Target for Pt2SiGe (Pmn2_1): a volume per atom of 15.873 Å³, within 0.020 Å³. I change the share of Pt replaced by Pd and calculate each setting with PET-OMat-S in UPET. My runs have to be done at one of 0, 25, 50, 75 and 100 %.

Run 1 at 75 %: 15.923 Å³.

That is too high, and one run does not tell me which way to go, so I made a second run at 100 %. It gives 15.838 Å³. End of search, no setting found. The results for the neighbouring settings 75 % and 100 % bracket 15.873 Å³, yet both miss the tolerance. Best is 100 %, giving 15.838 Å³. By linear interpolation the target would sit near 90 %.